## Determination of the biaxial strain in the (001) plane that yields a prescribed maximum zone-centre phonon frequency without LO shift in YNiBi (half-Heusler)

At which biaxial strain in the (001) plane does the maximum zone-centre phonon frequency without LO shift of YNiBi (half-Heusler) come to 192 cm⁻¹, within 1 cm⁻¹? This is determined below with PBEsol in VASP 6.6.1. The settings considered here are restricted to -2, -1, 0, +1 and +2 %.

The search is begun at +2 %, where 181 cm⁻¹ is found. The first calculation used the setting at one end of the range and gave a value below the target. The search was accordingly restricted to the remaining side, where 0 % yielded 185 cm⁻¹. The change was in the correct direction but insufficient. A run further on, at -1 %, yields 192 cm⁻¹. The search ends at -1 %, which gives 192 cm⁻¹ and satisfies the target, after three runs.